Among 11 crystals that contain potassium, we seek a minimum direct gap of 0.601 eV, within 0.100 eV. Each trial is one rev-vdW-DF2 calculation in CP2K 2026.2. Below, mean nearest-neighbour distance for each candidate, taken from earlier calculations.

```
candidate          structure  mean nearest-neighbour distance (Å)
KSnP                  P6_3mc                                 2.86
KF                 rock salt                                 2.67
K2PtF6                 P-3m1                                 2.16
K2Ca2BrCl5              Cmmm                                 2.84
KLiTe               P6_3/mmc                                 3.03
K2PtCl6                Fm-3m                                 2.59
K3BaSe2Cl             P4/mmm                                 3.22
K3BaSe2Br             P4/mmm                                 3.28
KCuTe               P6_3/mmc                                 2.93
K2PdCl4               P4/mmm                                 2.59
KTaO3       cubic perovskite                                 2.16
```

Guide: in earlier results for crystals that contain potassium, the minimum direct gap is mostly smaller where the mean nearest-neighbour distance is larger.

We start with K2Ca2BrCl5: 4.303 eV.

This is too high, so a crystal with a larger mean nearest-neighbour distance comes next: K3BaSe2Br, with a mean nearest-neighbour distance of 3.28 Å. It gives 0.600 eV.

The search ends here: this crystal is the one sought, after two runs.